Ni4SiGe3 (Pmn2_1): finding the right strain along [001] under uniaxial stress for a target density

Take Ni4SiGe3 (Pmn2_1). Which strain along [001] under uniaxial stress gives it a density of 7.453 g/cm³, to within 0.007 g/cm³? We'll find out by running PET-OMat-S in UPET 0.3.1. The choices are -3, -1.5, 0, +1.5 and +3 %. Those are the only settings we can run.

Let's begin at 0 %. We get 7.522 g/cm³. The last value was too high. We know stretching a crystal usually lowers its density. That tells us the side to search. +3 % is next, and it gives 7.452 g/cm³.

That is close enough to 7.453 g/cm³. The search is done after two runs. If we interpolate between the runs, we'd hit exactly 7.453 g/cm³ at about +2.96 %.